One at a time, candidates from 13 crystals that contain titanium are calculated with PBE+U in Quantum ESPRESSO 7.5, until one shows a minimum direct gap of 3.608 eV within 0.070 eV.

For each candidate, the mean nearest-neighbour distance is already known from earlier calculations:

```
candidate                  mean nearest-neighbour distance (Å)
MgTi2PbO6 (I4mm)                                        1.9441
BaSrTi2O6 (Fm-3m)                                       2.1655
ZrTiPb2O6 (I4/m)                                        2.1397
ZrTiPb2O6 (Pmm2)                                        2.0462
TiGe2O6 (C222)                                          1.7620
HfTiO4 (I-4m2)                                          2.0086
MgTiO3 (cubic perovskite)                               2.0789
TiO2 (P3_121)                                           1.8258
HfTiO4 (Cmmm)                                           2.0123
Ca2TiPbO6 (Fm-3m)                                       2.1471
NaTi2BiO6 (R3)                                          1.9986
BaSrTi2O6 (P4mm)                                        2.1176
Ba2TiPbO6 (Fm-3m)                                       2.2026
```

Earlier results for crystals that contain titanium show that those with a larger mean nearest-neighbour distance mostly have a smaller minimum direct gap. This guides the choice of the next candidate.

For the first candidate, MgTi2PbO6, the result is 3.110 eV. The value falls short of the target. Next is TiO2, which has a smaller mean nearest-neighbour distance (1.8258 Å), and it gives 3.630 eV. With this result the target is met, and the search among the crystals is complete.